The task is to determine the pressure at which the basal-plane lattice thermal conductivity at 300 K of BaLiAs (P-6m2) reaches 3.66 W/(m K), within 0.07 W/(m K). This is addressed by calculations with PBEsol in GPAW 26.7.0. Only the following settings can be evaluated: 0, 0.5, 1 and 1.5 GPa.

The starting point is 0 GPa. The result there is 3.16 W/(m K).

The first run used the setting at one end of the available range, and its result was too low. Only settings on one side therefore remain, and the next run uses 1 GPa. It gives 3.90 W/(m K).

Using a linear estimate from the last two runs, the target lies at about 0.68 GPa. The nearest available setting, 0.5 GPa, gives 3.53 W/(m K).

The target of 3.66 W/(m K) lies between the results for the neighbouring settings 0.5 GPa and 1 GPa, but neither result is within the tolerance. The closest is 0.5 GPa, with 3.53 W/(m K). A straight line between the two results reaches the target at about 0.68 GPa.

The table below lists each run described above, in the order performed.

| pressure (GPa) | basal-plane lattice thermal conductivity at 300 K (W/(m K)) |
|---|---|
| 0 | 3.16 |
| 1 | 3.90 |
| 0.5 | 3.53 |